## Searching point defects in crystals that contain tantalum for a given substitution energy

Among 9 point defects in crystals that contain tantalum, we look for one with a substitution energy of −1.653 eV ± 0.200 eV. Candidates are calculated one by one with PBEsol in the unnamed code. Each candidate's change in volume per atom, as found in earlier calculations, is given in the table.

| candidate | crystal structure | defect | change in volume (%) |
|---|---|---|---|
| Ta2Nb4C3 | Cm | Mo-doped, cell of 27 atoms | −0.67 |
| TaC | rock salt | Ir-doped, cell of 32 atoms | −0.29 |
| TaSi4C5 | P3m1 | Ga-doped, cell of 40 atoms | −0.87 |
| Ta2O5 | C2/c | Ce-doped, cell of 42 atoms | 2.54 |
| Ta2CN | Cmc2_1 | O-doped, cell of 32 atoms | 0.07 |
| Ta | bcc | Ba-doped, cell of 32 atoms | 1.71 |
| TaB2 | P6/mmm | Ti-doped, cell of 24 atoms | −0.89 |
| Ta5Si3 | I4/mcm | Al-doped, cell of 32 atoms | 0.63 |
| Ta2GaC | P6_3/mmc | Sn-doped, cell of 32 atoms | 1.23 |

For point defects in crystals that contain tantalum, a larger change in volume per atom has mostly gone with a higher substitution energy in earlier results, and the choice follows this.

The search starts with Sn-doped Ta2GaC, which gives 0.626 eV.

To lower the result, the next crystal has a smaller change in volume per atom: O-doped Ta2CN, 0.07 %, giving −1.668 eV.

The search is over: this is the crystal sought. Total: two runs.